## Control of in-plane stress in GaIn3S6 (R3) by biaxial strain in the (0001) plane

This section searches for the biaxial strain in the (0001) plane that gives GaIn3S6 (R3) an in-plane stress of −4.7 GPa, with a tolerance of 0.5 GPa. All runs use MACE-MPA-0, as implemented in MACE. Calculations are available only at -3, -1.5, +1.5 and +3 %.

The search begins at +3 %, with a result of 4.1 GPa. It is known that more stretching needs more tensile stress. With the value so far too high, the search moves to −1.5 %, which yields −2.4 GPa. A linear estimate from the last two runs places the target near −3.1 %. The closest setting that can be run is −3 %, and it gives −4.9 GPa. This meets the target of −4.7 GPa within the tolerance, and no further runs are needed.